The question was at which share of P replaced by Sb the lattice parameter b of Al3As2P (Imm2) reaches 11.98 Å, to within 0.03 Å. I've tried to answer it with PBE calculations in VASP. We can run at 0, 25, 50, 75 and 100 %, but not at anything in between or beyond those.

At 25 %, the starting point, the result was 12.13 Å.

Too high, then, though from one point there's no telling which way to go. I therefore did a second run at 50 %, which came out at 12.26 Å.

That step went the wrong way, so the next run was at 0 %, on the other side. It gave 12.00 Å.

That falls within the tolerance, so no further runs were needed.